The question here is at which biaxial strain in the (001) plane the band gap of K2PtCl6 (Fm-3m) reaches 1.91 eV, within 0.01 eV. I answer it with calculations using r2SCAN in GPAW. Runs are possible only at the following settings: -2.25, -1.5, -0.75 and 0 %.

First run: at 0 %, the value is 2.02 eV. The value from the first run, taken at an end of the range, was too high. The settings left to try all lie on the same side of it. Of these, −1.5 % is next, with a result of 1.92 eV. This lies within the tolerance of the target, so the search ends here.